The goal is an elastic constant C12 of 73.4 GPa, within 2.0 GPa. There are 10 crystals of space group R-3m that contain nitrogen to choose from, and each is calculated with PET-MAD-S 1.6 in UPET only when needed.

Before starting, look at the volume per atom of the candidates, which earlier calculations provide:

```
candidate   volume per atom (Å³)
Nb5CN4                    10.986
LaY4N5                    15.399
Sc4InN5                   11.511
Zr5C2N3                   12.524
Hf2Nb3N5                  11.205
GaAlN2                     8.781
Sc3InN4                   11.581
Sc2Ga2InN5                10.757
Ti5C2N3                    9.819
Hf5C2N3                   12.008
```

For crystals of space group R-3m that contain nitrogen, the volume per atom and the elastic constant C12 mostly move in opposite directions in earlier results, with a larger volume per atom going with a lower elastic constant C12. The choice below follows this.

1. Starting with Hf2Nb3N5, the result is 144.3 GPa.
2. That is too high, so the next candidate should have a larger volume per atom: LaY4N5, with 15.399 Å³. It gives 73.6 GPa.

That is within the tolerance, so this crystal is the answer, found after two runs.